**Finding a target maximum zone-centre phonon frequency without LO shift among crystals that contain lithium**

The search covers 9 crystals that contain lithium and looks for a maximum zone-centre phonon frequency without LO shift of 276.5 cm⁻¹ ± 10.0 cm⁻¹. Each candidate gets its own SevenNet-0 calculation in SevenNet. Earlier calculations give the bulk modulus of each candidate:

```
candidate   structure  bulk modulus (GPa)
Li4Mg            C2/m               18.27
Li2VNiS4         C2/m               50.14
Li4TaAlO6        Amm2               81.79
Li2CoGeO4        P2/m              109.96
LiLaSb2        P4/nmm               49.64
LiMg2Co3O8        R3m               92.19
Li5Al4          P-3m1               38.77
LiBiO3           R-3c               98.41
KLiNb2Se4       P-3m1               64.30
```

Earlier results on crystals that contain lithium guide the selection. Where the bulk modulus is higher, the maximum zone-centre phonon frequency without LO shift is mostly higher as well. We start with Li4TaAlO6. Its maximum zone-centre phonon frequency without LO shift comes out as 824.2 cm⁻¹. Since the value is too high, we choose Li4Mg, whose bulk modulus is lower at 18.27 GPa. Its result is 280.5 cm⁻¹. This crystal is the one the search looks for, and the search ends after two runs.